## Adjusting the shear strain between [100] and [010] until Ge2BiSb3Te8 (Pm) has the required mean nearest-neighbour distance

Goal: find the shear strain between [100] and [010] at which Ge2BiSb3Te8 (Pm) has a mean nearest-neighbour distance of 2.9874 Å (±0.0020 Å). All runs used MACE-MPA-0 in MACE 0.3.16. Runs are only available at 0, +2.25, +4.5 and +6.75 %.

At +4.5 % the result is 2.9579 Å.
That is too low, and one run doesn't tell which way to go, so I tried +2.25 %: 2.9741 Å.
A linear estimate from the last two runs points to about +0.4 %, so I ran the nearest setting, 0 %: 2.9886 Å.
Close enough to 2.9874 Å, so that ends the search after three runs.